Target mean nearest-neighbour distance for Cu3AsSe4 (I-42m): search over the biaxial strain in the (001) plane

The question is at which biaxial strain in the (001) plane the mean nearest-neighbour distance of Cu3AsSe4 (I-42m) reaches 2.348 Å, within 0.001 Å. It is answered by LDA calculations in VASP. Only the settings -1, 0, +1 and +2 % can be used for the runs.

A starting run at 0 % yields 2.352 Å. Because stretching a crystal usually moves its atoms apart, a value that is too high indicates on which side the next setting should lie. The setting -1 % was taken and yielded 2.348 Å. Since the tolerance is satisfied, the search stops at this point, after two runs.